# Crystals of space group C2/m: screening by maximum zone-centre phonon frequency without LO shift

Which of these 12 crystals of space group C2/m reaches a maximum zone-centre phonon frequency without LO shift of 368.51 cm⁻¹ within 20.00 cm⁻¹? Running them in turn with PBEsol in VASP. The table lists the bulk modulus for each candidate. These values come from earlier calculations.

| candidate | bulk modulus (GPa) |
|---|---|
| Zr4CN3 | 262.4 |
| AlInO3 | 156.4 |
| Mg2ZnCdS4 | 83.7 |
| Al3Cu | 99.6 |
| ZrHfN2 | 275.2 |
| KHgTe | 20.8 |
| Lu3InN4 | 184.3 |
| Sc3In2N5 | 202.4 |
| Tl2BiSbSe4 | 43.6 |
| Ge3PbO8 | 196.7 |
| Ga2O3 | 169.3 |
| AlInCu2O4 | 157.6 |

Earlier results on crystals of space group C2/m: bulk modulus and maximum zone-centre phonon frequency without LO shift mostly rise together. A higher bulk modulus usually means a higher maximum zone-centre phonon frequency without LO shift. This guides which candidate to try.

Run 1 is AlInO3. Its maximum zone-centre phonon frequency without LO shift comes out at 780.42 cm⁻¹.

The value is too high. With a lower bulk modulus of 43.6 GPa, Tl2BiSbSe4 is next and gives 150.31 cm⁻¹.

Linear estimate: bulk modulus near 82.7 GPa. Nearest remaining candidate is Mg2ZnCdS4, at 83.7 GPa. Got 305.87 cm⁻¹.

Linear estimate for bulk modulus: 99.8 GPa. Al3Cu is closest among those left, with 99.6 GPa. Value 358.95 cm⁻¹.

This is the crystal we were looking for. The search ends.